At what strain along [100] under uniaxial stress does Sn4SeS7 (Pm) reach a transverse strain of 0.593 %, within 0.080 %? Calculations with PBE+D3(BJ) in VASP can answer that, as follows. Of all the settings one might want, only -3, -1.5, +1.5 and +3 % can actually be computed.

The first calculation is at -3 % and yields 0.837 %. Here it helps to recall that a crystal that is stretched in one direction usually shrinks across it. The value is currently too high, so the next run uses +1.5 % and gives -0.427 %. Fitting a straight line to the last two runs gives roughly -2.1 %. Taking the nearest available setting, -1.5 %, the result is 0.414 %. The neighbouring settings -3 % and -1.5 % give results on either side of 0.593 %, but both miss the tolerance, and there is nothing in between to try. The better of the two is -1.5 %, with 0.414 %. Linear interpolation between them suggests the target would be reached at about -2.1 %.